Selecting crystals of space group Fm-3m that contain oxygen by their lattice parameter a

The aim was to find which of 10 crystals of space group Fm-3m that contain oxygen has a lattice parameter a of 7.68 Å, within 0.02 Å. Candidates were calculated one after another using PBEsol in VASP. The candidates and their known mean atomic mass are listed below.

| candidate | mean atomic mass (u) |
|---|---|
| Sc2TiAlO6 | 26.1 |
| La2ScInO6 | 53.4 |
| NaLaTi2O6 | 35.4 |
| NaW2O6 | 54.1 |
| Sr2MnWO6 | 51.0 |
| Ba2HfTiO6 | 59.7 |
| KLaTa2O6 | 63.6 |
| NaScTi2O6 | 26.0 |
| NaSr2IO6 | 42.1 |
| BaSrCr2O6 | 42.5 |

Earlier results for crystals of space group Fm-3m that contain oxygen show that those with a higher mean atomic mass mostly have a larger lattice parameter a. This trend guides the choice of candidates. The first candidate was Sr2MnWO6, with a lattice parameter a of 7.86 Å. With the result above the target, we turned to BaSrCr2O6, whose mean atomic mass of 42.5 u is lower. It yielded 7.68 Å. It is therefore the crystal that was looked for. The search required two runs.